Si3N4 (P6_3/m): effective hole mass against biaxial strain in the (10-10) plane

Which biaxial strain in the (10-10) plane gives Si3N4 (P6_3/m) an effective hole mass of 1.015 mₑ, to within 0.003 mₑ? Calculations with PBE in VASP are used to find out. Consider only -2, -1, 0, +1 and +2 %, since runs at any other setting are not possible here.

The first run, at −2 %, gives 1.105 mₑ. The first value is too high, and it was obtained at an end of the range. Only one direction is left. Setting 0 % gives 1.037 mₑ. From the last two runs, a linear estimate gives +0.6 %. The run at the nearest setting, +1 %, yields 1.022 mₑ. The change was in the right direction but insufficient. Continuing to +2 % gives 1.015 mₑ. This meets the target of 1.015 mₑ within the tolerance. The search ends after four runs.

The following table lists each run in turn, from first to last.

```
strain (%),hole mass (mₑ)
-2,1.105
0,1.037
1,1.022
2,1.015
```